### Finding the strain along [100] under uniaxial stress that gives CoNiSiGe (Pmc2_1) the volume per atom we want

We now use Quantum ESPRESSO 7.5 and PBEsol to find out at what strain along [100] under uniaxial stress the volume per atom of CoNiSiGe (Pmc2_1) comes to 12.19 Å³, allowing a tolerance of 0.01 Å³. You cannot pick any setting you like, though. A run can be carried out at -4.5, -3, -1.5 and 0 % only.

At 0 %, the first run comes out at 12.23 Å³.

At the moment the value is too high. It helps to recall that stretching a crystal usually gives it more volume. Following this, we choose -3 %, and the result is 12.16 Å³.

A straight line through the last two runs reaches the target at about -1.7 %. The nearest setting available is -1.5 %, which gives 12.20 Å³.

This is within the tolerance, so the search ends here.

For reference, here are all of the runs from this example, in the order we made them.

```
strain (%)  volume per atom (Å³)
0                          12.23
-3                         12.16
-1.5                       12.20
```